We look for the pressure that brings the minimum direct gap of Al2GaSb3 (P3m1) to 1.29 eV (tolerance 0.02 eV), using HSE06@PBE in GPAW 26.7.0. The crystal structures come from an earlier relaxation with PBEsol. Runs are possible only at 0, 1, 2, 3 and 4 GPa.

We start at 0 GPa and get 1.13 eV. The first run sits at an end of the available range, and its value is too low. This leaves settings on one side only. The next run uses 1 GPa and gives 1.22 eV. The linear estimate from the last two runs is about 1.8 GPa. We run at 2 GPa, the closest available setting, and get 1.30 eV. With this result inside the tolerance, the search ends. It takes three runs in all.